Problem: find the biaxial strain in the (010) plane for which the calculated band gap of ZrTiO4 (Pc) lies within 0.01 eV of 2.91 eV. Method: LDA, in Quantum ESPRESSO 7.5. Only the following settings are available for runs: -3.6, -2.4, -1.2 and 0 %.

The run at 0 % comes first and gives 2.93 eV. The result at the extreme setting exceeds the target, which leaves settings on a single side. Of these, −1.2 % is the next to run, and it returns 2.91 eV. The value falls within the tolerance, so no further runs are needed. In all, the search took two runs.